Searching antimony-doped crystals that contain tellurium for a given substitution energy

The task is to find, among 14 antimony-doped crystals that contain tellurium, one whose substitution energy is 2.080 eV within 0.050 eV. The substitution energy comes from PET-OMat-S calculations in UPET, run for one candidate at a time. The table lists the change in volume per atom for each candidate, as obtained in earlier calculations.

| candidate | crystal structure | defect | change in volume (%) |
|---|---|---|---|
| Pb6Te5Se | C2/m | Sb-doped, cell of 24 atoms | -0.502 |
| ZnTe | zinc blende | Sb-doped, cell of 32 atoms | 0.152 |
| GaCuTe2 | I-42d | Sb-doped, cell of 32 atoms | -0.228 |
| Ga2TeSe2 | I4_1md | Sb-doped, cell of 30 atoms | -0.163 |
| SrTe | rock salt | Sb-doped, cell of 32 atoms | -0.070 |
| SnPb3TeSe3 | Cm | Sb-doped, cell of 32 atoms | -0.418 |
| RuTe2 | Pa-3 | Sb-doped, cell of 24 atoms | 5.691 |
| Mg2Cd3Te3Se2 | Cm | Sb-doped, cell of 30 atoms | 0.220 |
| Zn2BeHgTe4 | Pmm2 | Sb-doped, cell of 32 atoms | -0.109 |
| MgTe | wurtzite | Sb-doped, cell of 36 atoms | 0.221 |
| Cd5Te4S | R3m | Sb-doped, cell of 30 atoms | 1.667 |
| MnCd3Te4 | Pmm2 | Sb-doped, cell of 32 atoms | -0.344 |
| Ge2Sn4Te3Se3 | Pm | Sb-doped, cell of 24 atoms | -0.815 |
| Mg2Zn2Te3Se | Pm | Sb-doped, +2% biaxial strain in the (001) plane, cell of 32 atoms | 0.256 |

Among antimony-doped crystals that contain tellurium, a larger change in volume per atom has mostly gone with a higher substitution energy in earlier results, so the next candidate is chosen accordingly. Starting with Sb-doped Cd5Te4S, the calculated substitution energy is 1.837 eV. The last result lies below the target. Going to a larger change in volume per atom, the choice is Sb-doped RuTe2 with 5.691 %, giving 2.064 eV. The value is acceptably close to 2.080 eV, which makes this crystal the answer.